Searching single layers for a target electron affinity

The target is an electron affinity of 6.160 eV, with a tolerance of 0.030 eV, among 9 single layers. Each candidate is calculated in turn with LDA in GPAW 26.7.0. Before these calculations, the crystal structures had been relaxed with PBEsol. Earlier calculations give the band gap for every candidate, as listed here.

```
candidate  band gap (eV)
MnBi2Te4           0.366
AlN                3.597
LiBiCl4            2.731
BiSb3Te6           0.689
MnBi2Se4           0.447
HfSn3Se8           0.000
MoSeS              1.589
AgBiCl4            1.384
MnBi2S4            0.572
```

Among single layers, a larger band gap has mostly gone with a smaller electron affinity in earlier results, and the search uses this as a guide.

1. The search begins with AgBiCl4, which gives 4.814 eV.
2. That is too low, so a crystal with a smaller band gap comes next: MnBi2Te4, with 0.366 eV. It gives 4.488 eV.
3. The result for MnBi2Te4 moved away from the target, against the rule of thumb, so band gap is not all that counts. The search goes on. With the result too low, HfSn3Se8 follows, having a smaller band gap of 0.000 eV. It gives 6.144 eV.

That makes it the crystal sought, and the search stops after three runs.